## Crystals that contain tellurium with a chosen effective electron mass

The task is to find, among 12 crystals that contain tellurium, one with an effective electron mass of 0.91 mₑ, within 0.02 mₑ. Candidates are calculated one by one with LDA in GPAW 26.7.0. The geometries come from an earlier relaxation with r2SCAN+D3(BJ).

Each candidate has a known minimum direct gap from earlier work. The values are these:

| candidate | structure | minimum direct gap (eV) |
|---|---|---|
| BiTeBr | Pnma | 1.1 |
| WTeSe | P6_3mc | 1.3 |
| Al2GaTe3 | C2/m | 1.3 |
| Ga4TeSeS2 | Cm | 0.9 |
| Na4SrTe2F2 | P4/mmm | 0.6 |
| AlIn7Te8 | Cm | 0.3 |
| In3TeSeS | Cm | 0.4 |
| W2Mo2TeSe7 | Pm | 1.1 |
| TeBr2 | rutile | 0.5 |
| P8TeSe11 | P1 | 1.5 |
| ScSb3Te2Se4 | Cm | 0.8 |
| Ga2TeSe | P3m1 | 0.4 |

The choice rests on earlier results for crystals that contain tellurium. In these, the minimum direct gap and the effective electron mass mostly rise together. Start with In3TeSeS. Result: 0.10 mₑ. The value falls short. The choice moves to a larger minimum direct gap: P8TeSe11, at 1.5 eV. It gives 0.92 mₑ. This crystal matches the target 0.91 mₑ. The search stops after two runs.